**A target band gap among crystals of space group Cm**

The target is a band gap of 0.558 eV, within 0.040 eV. The candidates are 9 crystals of space group Cm. Each is calculated in turn with PBE+D3 in SIESTA. A separate relaxation with PBEsol gave the crystal structures.

Below, each candidate appears with its known mean atomic mass.

| candidate | mean atomic mass (u) |
|---|---|
| MgSiO3 | 20 |
| GaInO3 | 47 |
| Al8AsP7 | 32 |
| Al2GaInSb4 | 91 |
| Cd2Cu4Sn2Te7S | 103 |
| AlInO3 | 38 |
| Al7Ga2As6P3 | 48 |
| In8AsP7 | 76 |
| ZnSiO3 | 28 |

We limit the rule to crystals of space group Cm. For these, earlier results show that a higher mean atomic mass mostly means a smaller band gap. The next candidate is chosen accordingly.

First candidate: Al8AsP7, with a band gap of 0.604 eV.

This is too high. So a crystal with a higher mean atomic mass comes next. That is AlInO3, with a mean atomic mass of 38 u. It gives 2.092 eV.

This result of AlInO3 runs against the guide. So the mean atomic mass is not the only thing that counts. We go on with the search. We are above the target, which points to a higher mean atomic mass. The next candidate is Cd2Cu4Sn2Te7S, with a mean atomic mass of 103 u, and it gives 0.000 eV.

A linear estimate asks for a mean atomic mass of about 86 u. Of the remaining crystals, Al2GaInSb4 is nearest, with 91 u. This gives 0.536 eV.

This crystal fits. The search is complete after four runs.